# Adjustment of pressure to reach a set transverse speed of sound for HfB2 (P6/mmm)

Calculations with PET-OMAD-S in UPET were used to find at which pressure the transverse speed of sound of HfB2 (P6/mmm) came to 4.295 km/s, within 0.006 km/s. Only the settings 0, 2.5, 5 and 10 GPa were open to calculation.

At 0 GPa, the starting point, the result was 4.279 km/s. At the outermost setting, the first run had returned a value below the target. The search continued on the one remaining side with 5 GPa, which gave 4.327 km/s. The straight line through the two most recent results crossed the target near 1.7 GPa. At 2.5 GPa, the nearest available setting, the result was 4.299 km/s. This lay within the tolerance, and no further settings were tried.

Each of the runs described above appears in the table below, in the order in which it was made.

| pressure (GPa) | transverse speed of sound (km/s) |
|---|---|
| 0 | 4.279 |
| 5 | 4.327 |
| 2.5 | 4.299 |